Which of these 8 films that contain caesium has a surface energy of 0.19 J/m², within 0.01 J/m²? The surface energy is calculated with PET-MAD-S 1.6+D3(BJ) in UPET, one candidate at a time. For each candidate, the mean nearest-neighbour distance is known from earlier calculations:

```
candidate        crystal structure    film  mean nearest-neighbour distance (Å)
CsGeBr2Cl(010)                  Cm   4.0 Å                                2.658
CsLiTeO4(100)                  I-4  12.1 Å                                1.989
CsRbSnF6(11-20)               P3m1   9.3 Å                                2.172
Cs2SnI6(111)                 Fm-3m  13.3 Å                                3.125
CsLaNF(11-20)                  R3m   7.7 Å                                2.465
CsKF2(110)                  P4/mmm   8.6 Å                                2.723
Cs2SnBr6(111)                Fm-3m  12.5 Å                                2.875
CsRbTiF6(11-20)               P3m1   6.0 Å                                2.073
```

Earlier results for films that contain caesium show that those with a larger mean nearest-neighbour distance mostly have a lower surface energy, which helps guide the choice.

1. First up is Cs2SnI6(111), with a result of 0.14 J/m².
2. Too low. Moving to a smaller mean nearest-neighbour distance, the next choice is CsKF2(110) (2.723 Å), which yields 0.17 J/m².
3. A linear estimate from the last two results points to a mean nearest-neighbour distance of about 2.455 Å. CsLaNF(11-20), at 2.465 Å, is the nearest of those left, and its result is 0.76 J/m².
4. A straight line through the last two results puts the target at a mean nearest-neighbour distance of about 2.714 Å. Of the candidates left, CsGeBr2Cl(010) comes nearest, at 2.658 Å, and gives 0.19 J/m².

The result falls within the tolerance, so this crystal is the answer and no more candidates need checking.